**Which pressure gives ScAg4 (I4/m) the mean nearest-neighbour distance I want**

Goal: a mean nearest-neighbour distance of 2.9092 Å for ScAg4 (I4/m), within 0.0030 Å, by adjusting the pressure. Calculations: PET-OMat-S, UPET 0.3.1. The only settings available for runs are 0, 2, 4, 6 and 8 GPa.

I started at 0 GPa, which gives 2.9295 Å. The result so far is too high. Since pressure usually brings the atoms closer together, I moved to 4 GPa, which gives 2.8923 Å. From a linear estimate over the last two runs, the target should be near 2.2 GPa. The nearest setting I can use is 2 GPa: 2.9097 Å. That is within the tolerance, so the search ends here.